Using PBE in VASP, I calculate the refractive index of 12 crystals of space group R3m one at a time until one gives 2.141 within 0.040. For each candidate, the minimum direct gap is available from earlier calculations:

```
candidate  minimum direct gap (eV)
KNO3                         2.969
Tl3SbO3                      1.785
BaSrSO                       2.495
ScAlGa2N4                    1.975
MgGaInO4                     2.047
ScGaN2                       2.142
LiNO3                        2.550
ZnS                          2.030
Mg2SeS                       2.636
NaNO3                        2.590
ScAlO3                       4.343
K2TaNbO6                     2.278
```

I chose candidates with this in mind: among crystals of space group R3m, earlier results show that the refractive index is mostly lower where the minimum direct gap is larger.

My first calculation is for LiNO3 and gives 1.507.

That is too low, so I take a crystal with a smaller minimum direct gap next: Tl3SbO3, with 1.785 eV. It gives 2.594.

The last two results, joined by a straight line, suggest a minimum direct gap of about 2.104 eV. I take ScGaN2 (2.142 eV) as the nearest candidate left and get 2.591.

Too high, so next comes BaSrSO with a larger minimum direct gap of 2.495 eV, giving 2.151.

It matches the target of 2.141, so the search ends with this crystal.